Finding the biaxial strain in its plane that gives WTeSe (single layer) a target minimum optical phonon frequency

The task is to find the biaxial strain in its plane at which WTeSe (single layer) has a minimum optical phonon frequency of 121.9 cm⁻¹, within 0.5 cm⁻¹. Calculations with MACE-MPA-0 in MACE 0.3.16 provide the answer. Only the settings 0, +1.2, +2.4 and +4.8 % are available for runs.

The first run, at 0 %, gives 132.3 cm⁻¹. The first value is too high, and the setting behind it already lies at the edge of the range. The remaining candidates all lie on one side, and +1.2 % comes next. It yields 131.2 cm⁻¹. The value moved toward the target but did not reach it. You continue to +4.8 % and get 121.9 cm⁻¹. With this result the search is complete.